The question was at which thickness of a film with (11-20) faces the band gap of HgTe (wurtzite) would reach 2.1 eV, within 0.1 eV, and we answered it with PBEsol calculations in PySCF. Only the settings 4.6, 6.9, 9.2 and 11.5 Å are admissible for the calculations.

We opened with a run at 9.2 Å. It returned 1.1 eV.
That was too low, and from one run we could not tell which way to move, so we ran a second one at 11.5 Å. It gave 0.9 eV.
That step went the wrong way, so we crossed to the other side and ran at 4.6 Å. It gave 2.1 eV.
That landed within the tolerance, which ended the search.

To keep track, we put all of those runs into one table, in the order we ran them.

| thickness (Å) | band gap (eV) |
|---|---|
| 9.2 | 1.1 |
| 11.5 | 0.9 |
| 4.6 | 2.1 |